Finding the pressure that gives MgZnO2 (P3m1) a chosen electronic permittivity

The question is which pressure brings the electronic permittivity of MgZnO2 (P3m1) to 3.75, within 0.01. Calculations with LDA in Quantum ESPRESSO answer it. The structures were relaxed beforehand with PBEsol. The available settings are 0, 2.5, 5 and 10 GPa. No others can be run.

Run one is at 0 GPa. It gives 3.80.

The first setting lay at the edge of the range. The resulting value was too high. The search could only continue in one direction. It continued with 5 GPa. The value there is 3.75.

The value falls inside the tolerance. The search took two runs in all.